At which pressure does the volume per atom of BaV2PbSe6 (P-6m2) reach 23.756 Å³, to within 0.100 Å³? We answer this with PBE calculations in VASP 6.6.1. Keep in mind that runs can be done only at 0, 2, 4 and 6 GPa.

Our first run is at 0 GPa. It yields 24.722 Å³.

Because pressure lowers the volume per atom, a value that is too high calls for 4 GPa next. This run gives 22.806 Å³.

A linear estimate from the last two runs puts the target near 2.0 GPa. We run at 2 GPa, the closest setting available, and get 23.688 Å³.

This meets the target of 23.756 Å³ within the tolerance, so no further runs are needed. In total the search took three runs.